Finding the pressure that gives Zr2Sn2SeS7 (P3m1) the wanted volume per atom

Using r2SCAN+D3(BJ) in VASP, we look for the pressure at which Zr2Sn2SeS7 (P3m1) has a volume per atom of 22.924 Å³, give or take 0.060 Å³. The workflow supports runs at 0, 0.5, 1 and 2 GPa and at no other settings.

The starting point is 0 GPa, with a result of 23.314 Å³.

The value so far is too high. Since pressure lowers the volume per atom, the next setting to try is 0.5 GPa, which gave 22.928 Å³.

That is within the tolerance, so the search stops here.